Among 13 silver-doped crystals, the aim is a change in volume per atom of 1.483 % within 0.100 %. Candidates are calculated one after another with PBEsol in VASP.

The table below lists the distance to the site's neighbours of each candidate, taken from earlier calculations.

| candidate | crystal structure | defect | mean distance to neighbours (Å) |
|---|---|---|---|
| Mg3ZnO4 | Pm-3m | Ag-doped, cell of 32 atoms | 2.248 |
| LiAl2Pd | Heusler | Ag-doped, cell of 32 atoms | 2.664 |
| Al3NiPtRh | Amm2 | Ag-doped, cell of 24 atoms | 2.666 |
| KI | rock salt | Ag-doped, cell of 32 atoms | 3.324 |
| Cs4Au7Sn2 | R-3m | Ag-doped, cell of 26 atoms | 2.772 |
| PdPtSi | I-4m2 | Ag-doped, cell of 24 atoms | 2.535 |
| Ni2CuAu3Sn2 | Amm2 | Ag-doped, cell of 32 atoms | 2.801 |
| Al2CuSiN4 | P-6m2 | Ag-doped, cell of 32 atoms | 2.004 |
| Ga2CdGeN4 | I-4 | Ag-doped, +1.5% biaxial strain in the (001) plane, cell of 32 atoms | 2.219 |
| K2Hg2BiSb | P-6m2 | Ag-doped, cell of 24 atoms | 2.732 |
| LiPd | CsCl type | Ag-doped, cell of 32 atoms | 2.596 |
| MnN2O6 | Pa-3 | Ag-doped, cell of 36 atoms | 2.414 |
| MgPb2Te2Se | P3m1 | Ag-doped, cell of 24 atoms | 3.018 |

Among silver-doped crystals, a larger distance to the site's neighbours has mostly gone with a smaller change in volume per atom in earlier results, and the search uses this as a guide.

For Ag-doped PdPtSi, the first candidate, the result is 0.898 %. The next candidate, Ag-doped MnN2O6, has a smaller distance to the site's neighbours (2.414 Å), as the last result was too low. It gives 1.373 %. Linear estimate from the last two results: a distance to the site's neighbours of about 2.386 Å. Nearest among those left is Ag-doped Mg3ZnO4 with 2.248 Å. Its result is 2.145 %. For a target of 1.483 %, the expected distance to the site's neighbours range is 2.248 Å to 2.414 Å, given the results so far and the rule that steered the search. Among the candidates not yet tried, none lies in it. The closest computed value is 1.373 %, belonging to Ag-doped MnN2O6.